Calculations with SevenNet-l3i5 in SevenNet 0.13.0 were made, one candidate at a time, to find which of 9 crystals of space group P31m reached a minimum optical phonon frequency of 116 cm⁻¹, within 5 cm⁻¹. The bulk modulus of each candidate was already known from earlier calculations and is listed below.

```
candidate,bulk modulus (GPa)
In6AsN5,102.27
Rb3As5O9,13.73
Al5GaN6,191.90
Ga5InAs6,54.09
In6Sb3As2P,42.71
Ga6Sb3As2P,48.20
Si5SnC6,198.21
Sc5AlN6,141.52
Sc6AsN5,109.95
```

Earlier results for crystals of space group P31m showed that those with a higher bulk modulus mostly had a higher minimum optical phonon frequency, and this guided the choice of candidates.

Starting with In6Sb3As2P, the minimum optical phonon frequency was found to be 42 cm⁻¹. To bring the value up, the search moved to a higher bulk modulus: In6AsN5, with 102.27 GPa, gave 68 cm⁻¹. As the result lay below the target, Sc5AlN6 was taken next for its higher bulk modulus of 141.52 GPa, and it gave 170 cm⁻¹. The last two results, joined by a straight line, pointed to a bulk modulus of about 120.74 GPa. The nearest remaining candidate, Sc6AsN5 with 109.95 GPa, gave 113 cm⁻¹. After four runs, Sc6AsN5 was found to meet the target with 113 cm⁻¹.